We look for a crystal with a maximum gap near the Fermi level of 2.67 eV, within 0.05 eV, among 8 point defects in crystals that contain titanium, calculating one candidate after another with PBE in SIESTA.

Here are the candidates alongside their distance to the site's neighbours, as found in earlier calculations.

```
candidate   crystal structure                                                             defect  mean distance to neighbours (Å)
TiGeSn2Se8                P-4                                         Ga-doped, cell of 24 atoms                            2.465
Ba2TiSnO6                P4mm                                                            8.33% F                            2.289
TiO2                    Fd-3m                                         Ge-doped, cell of 24 atoms                            1.770
TiSi2O6                    C2                                         Ag-doped, cell of 36 atoms                            2.014
SrTiO3                 P4/mmm  La-doped, +1% biaxial strain in the (001) plane, cell of 30 atoms                            2.760
ZrTiO4                  I-4m2                                         Si-doped, cell of 30 atoms                            1.847
TiCdCl6                     –                                  Nb-doped, sheet, cell of 32 atoms                            2.416
TiSiO4                   Cmmm                                                            12.5% F                            2.091
```

Among point defects in crystals that contain titanium, a larger distance to the site's neighbours has usually gone together with a smaller maximum gap near the Fermi level. That pattern steers the search.

The search opens with Ga-doped TiGeSn2Se8, and the result is 0.75 eV.

The last result is too low. Going to a smaller distance to the site's neighbours means Ge-doped TiO2, with 1.770 Å, and its result is 3.38 eV.

Joining the last two results with a straight line gives a distance to the site's neighbours of about 1.958 Å for the target, and among the remaining crystals Ag-doped TiSi2O6 (2.014 Å) lies nearest. Its result is 2.69 eV.

That settles it: this is the crystal that meets the target of 2.67 eV.